Target: a density of 7.071 g/cm³, within 0.100 g/cm³, among 13 crystals that contain arsenic. Candidates are computed one by one using LDA in SIESTA. Each candidate with its known mean atomic mass:

```
candidate            mean atomic mass (u)
AlGaIn2As4 (Cm)                        78
ZnSnAs2 (P-4m2)                        83
TaNbW2As8 (Cm)                        103
Ga4AsP3 (Amm2)                         56
Al4In4Sb5As3 (P3m1)                    88
MnNiAs2O6 (R3m)                        36
ZnInAsTe (R3m)                         96
AlGa2As2N (I-4m2)                      55
Al3In2AsP4 (R3m)                       51
SiSnAs2 (I-42d)                        74
NaScZn4As4 (P2/m)                      63
GaIn6As7 (R3)                          92
Cs2CoAsI (Ima2)                       105
```

Earlier results for crystals that contain arsenic show that those with a higher mean atomic mass mostly have a higher density, which guides the choice.

The first candidate is SiSnAs2, with a density of 5.304 g/cm³. Since the value is too low, we pick TaNbW2As8 with its higher mean atomic mass (103 u) and obtain 10.023 g/cm³. The last two results, joined by a straight line, suggest a mean atomic mass of roughly 85 u. The remaining candidate nearest to it, ZnSnAs2 at 83 u, yields 5.570 g/cm³. Too low. Next is ZnInAsTe, with the higher mean atomic mass of 96 u, giving 5.704 g/cm³. No untried candidate has a mean atomic mass between 96 u and 103 u, the range indicated by the results and the search rule. The search therefore ends after four runs without a match, with ZnInAsTe closest at 5.704 g/cm³.